# Screening sheets that contain selenium for a target electron affinity

This section searches 11 sheets that contain selenium for one with an electron affinity of 5.57 eV, within 0.05 eV, calculating one candidate at a time with LDA in SIESTA. Before these calculations, all structures had been relaxed with PBE+D3(BJ).

For each candidate, earlier calculations provide the band gap:

| candidate | form | band gap (eV) |
|---|---|---|
| MoSeS | 4 layers | 0.63 |
| Bi2Se3 | 2 layers | 0.45 |
| WMoSe4 | 4 layers | 0.91 |
| ZrSe2 | 2 layers | 0.26 |
| Re3Se4Cl | single layer | 1.18 |
| BiSb3Te3Se3 | 2 layers | 0.40 |
| Mo3Se2S4 | single layer | 1.70 |
| Sc2Te2Se | single layer | 0.55 |
| Al2SeS | turned 180°, Se over S | 1.69 |
| AlAuSe2 | 2 layers | 0.52 |
| ZrHf3Se8 | 2 layers | 0.31 |

Since earlier results for sheets that contain selenium show a smaller electron affinity mostly where the band gap is larger, the candidates are chosen with this in mind.

The first candidate is Re3Se4Cl, with an electron affinity of 5.30 eV.

Too low. Moving to a smaller band gap, the next choice is WMoSe4 (0.91 eV), which yields 4.37 eV.

Contrary to the rule of thumb, the result for WMoSe4 is further from the target. The band gap alone does not settle the matter, and the search proceeds. For ZrSe2, chosen for its smaller band gap of 0.26 eV after a result that was too low, the calculation gives 5.55 eV.

This is the crystal that was looked for, and the search ends here.